At which share of O replaced by Se does the lattice parameter c of LuVO4 (I4_1/a) reach 11.132 Å, within 0.030 Å? PBEsol calculations in SIESTA 5.4.2 answer this. Calculations are available only at 0, 3.12, 6.25 and 12.5 %.

A first calculation at 0 % yields 10.954 Å. Because the first run, at the end of the range, gave too low a value, all remaining candidates lie on one side. The next is 3.12 %, with a result of 11.084 Å. Continuing in the same direction, the run at 12.5 % gives 11.774 Å. The results at 3.12 % and 12.5 % enclose the target, so the search continues at 6.25 %, with 11.148 Å. The result lies within the tolerance, and the search stops here.

All runs described above are listed below in the order in which they were made.

| share replaced (%) | c (Å) |
|---|---|
| 0 | 10.954 |
| 3.12 | 11.084 |
| 12.5 | 11.774 |
| 6.25 | 11.148 |